## Finding a target volume per atom among crystals that contain niobium

We are looking among 14 crystals that contain niobium for one with a volume per atom of 15.8 Å³, give or take 0.5 Å³. Candidates are calculated one by one with vdW-DF-cx in SIESTA. Here is the known mean atomic mass for every candidate.

<table>
<tr><th>candidate</th><th>structure</th><th>mean atomic mass (u)</th></tr>
<tr><td>BaSrNb2O6</td><td>Fm-3m</td><td>51</td></tr>
<tr><td>ZrHf2NbSi4</td><td>Pmmm</td><td>82</td></tr>
<tr><td>TaNbN2</td><td>P-6m2</td><td>75</td></tr>
<tr><td>HfNbTe3S</td><td>P3m1</td><td>114</td></tr>
<tr><td>NbS</td><td>WC type</td><td>62</td></tr>
<tr><td>NaLiNbS2</td><td>P3m1</td><td>37</td></tr>
<tr><td>Nb2Al3Pt</td><td>P6_3/mmc</td><td>77</td></tr>
<tr><td>NbPt2S6</td><td>C2/m</td><td>75</td></tr>
<tr><td>NaLiNbO2</td><td>P3m1</td><td>31</td></tr>
<tr><td>LiNbSe3</td><td>R-3c</td><td>67</td></tr>
<tr><td>Nb4Te5S3</td><td>Pm</td><td>92</td></tr>
<tr><td>SrNbO3</td><td>cubic perovskite</td><td>46</td></tr>
<tr><td>NbS2</td><td>R3m</td><td>52</td></tr>
<tr><td>NbMoTeSe3</td><td>P3m1</td><td>92</td></tr>
</table>

Earlier results for crystals that contain niobium show that a higher mean atomic mass mostly goes with a larger volume per atom. We use that to guide the choice.

Starting with NaLiNbO2, we get a volume per atom of 12.7 Å³.

Too low. Next is SrNbO3, whose mean atomic mass is higher at 46 u, and it gives 13.1 Å³.

The result is below target, so a higher mean atomic mass is called for. NbS has 62 u and comes out at 15.4 Å³.

That matches the target of 15.8 Å³, and the search ends with this crystal.